# Search over pressure for a wanted lattice parameter c of Na3Y3Se5S (Cm)

Calculations with PBEsol in Quantum ESPRESSO determine the pressure that brings the lattice parameter c of Na3Y3Se5S (Cm) to 7.1233 Å within 0.0100 Å. Calculations can be run at 0, 1, 2 and 4 GPa and at no other settings.

At 0 GPa: 7.2411 Å.
1 GPa comes next, because the value is too high and pressure usually shortens the lattice parameters. It yields 7.1628 Å.
Right direction, not far enough. Next 4 GPa: 6.9732 Å.
The last two runs, joined by a straight line, put the target near 1.6 GPa. At 2 GPa, the closest setting available: 7.0931 Å.
The available settings cannot reach 7.1233 Å within tolerance. It falls between the results for the neighbours 1 GPa and 2 GPa, of which 2 GPa is nearer at 7.0931 Å. Linear interpolation suggests a setting of about 1.6 GPa.